### Searching crystals that contain hafnium for a wanted density of states near the Fermi level

We search 11 crystals that contain hafnium for a density of states near the Fermi level of 1.10 states/eV per atom, within 0.03 states/eV per atom. Each candidate needs its own calculation. These use PBEsol in VASP. For each candidate, the volume per atom is already known from previous calculations. The table collects them.

| candidate | structure | volume per atom (Å³) |
|---|---|---|
| HfTi3C2N2 | Pmm2 | 10.22 |
| Hf2Mo2CN3 | P-6m2 | 10.87 |
| Hf2TiNbN4 | R3m | 10.63 |
| HfTiB4 | P6/mmm | 9.06 |
| Hf2Ta3C5 | R-3m | 11.41 |
| Hf3Pt | Pm-3n | 18.91 |
| HfTaIr6 | Fm-3m | 14.85 |
| Hf3SiN4 | Pm-3m | 11.21 |
| Hf2V | P-6m2 | 18.71 |
| HfNi2PdGe2 | P4mm | 14.38 |
| ZrHfCN | P3m1 | 12.05 |

Earlier data on crystals that contain hafnium help here. In these, the density of states near the Fermi level is mostly higher where the volume per atom is larger. This tells us which candidate to try. The first candidate is HfNi2PdGe2. Its density of states near the Fermi level comes out as 0.99 states/eV per atom. Too low. We move to a larger volume per atom and choose Hf2V (18.71 Å³). The result is 1.03 states/eV per atom. The result is below the target. The next candidate should have a larger volume per atom. We take Hf3Pt, whose volume per atom is 18.91 Å³. It gives 1.09 states/eV per atom. This is the crystal we were looking for. The search stops here.